The aim was to find the strain along the line at right angles to a shortest lattice vector under uniaxial stress that brings the minimum direct gap of PbIF (single layer) to 3.66 eV, within 0.01 eV. I calculated it with N12-SX in VASP. Calculations are possible at -1, 0, +1 and +2 % only, and at no other setting.

I started at -1 %, which gives 3.73 eV. My first run used a setting at one end of the range, and its value came out too high. That leaves only the settings on one side, so I ran 0 % next. It gives 3.71 eV. The linear estimate from the last two runs is about +2.5 %. I used +2 %, the nearest setting available, and it gives 3.62 eV. Drawing a straight line through the last two points puts the target at about +1.1 %. At +1 %, the closest available setting, the result is 3.66 eV. With this result the search is finished, after four runs in total.